Among 12 films that contain calcium, we look for one whose ionisation energy equals 7.72 eV, within 0.20 eV, calculating one candidate after another with r2SCAN in VASP 6.6.1.

The table below collects the band gap of the candidates from earlier calculations.

\begin{tabular}{lrrr}
\hline
candidate & crystal structure & film & band gap (eV) \\
\hline
SrCaSb(100) & I4/mmm & 9.7 Å & 0.15 \\
CaSe(110) & rock salt & 12.5 Å & 2.29 \\
Ca2BrN(11-20) & R-3m & 3.7 Å & 1.41 \\
Ca2TeSe(11-20) & R3m & 4.7 Å & 2.98 \\
CaZnBiF(100) & P4/nmm & 4.2 Å & 0.44 \\
CaMoO4(001) & I4\_1/a & 5.7 Å & 4.04 \\
CaCd2C3N6(010) & C2/m & 5.3 Å & 2.71 \\
CaBr2(001) & rutile & 4.4 Å & 5.47 \\
CaTiO3(001) & Pnma & 5.3 Å & 3.40 \\
SrCaOsH6(110) & F-43m & 10.4 Å & 2.31 \\
Ca2Si(111) & antifluorite & 8.3 Å & 1.05 \\
CaLaAlO4(100) & I4mm & 9.3 Å & 3.17 \\
\hline
\end{tabular}

Earlier results for films that contain calcium show that those with a larger band gap mostly have a higher ionisation energy. This guides the choice of the next candidate. First, we calculate CaCd2C3N6(010) and obtain 5.35 eV. This is too low, so the next candidate has a larger band gap: CaMoO4(001), at 4.04 eV. It gives 7.67 eV. This crystal is the one the search looks for, so the search ends here.